Goal: find the thickness of a film with (110) faces at which GaAlSb2 (I-42d) has an electron affinity of 3.999 eV within 0.002 eV, using r2SCAN calculations in the unnamed plane-wave code. At settings other than 4.3, 8.7, 13 and 17.4 Å, no runs can be done.

First run: 4.3 Å, giving 3.733 eV. Too low: that was the outcome of the first run, made at the end of the available range. With the search now confined to one side, 8.7 Å is tried next and gives 3.994 eV. That step went the right way but not far enough, so 13 Å is next. It gives 3.995 eV. Still short of the target, so the search continues to 17.4 Å: 4.000 eV. This falls within the tolerance, so the search for 3.999 eV ends with four runs.